The question is this. At which number of layers does the minimum direct gap of GeS (Pnma) reach 1.64 eV, within 0.02 eV? We answer it with calculations using rev-vdW-DF2 in VASP. The choice is restricted. Runs are possible at 1, 2, 3 and 4 layers, and not at values in between.

We start at 2 layers. The result is 1.40 eV. The result is too low, but one point alone does not show the direction. A second run at 1 layer gives 1.63 eV. That value is near enough to the target, so we stop after two runs.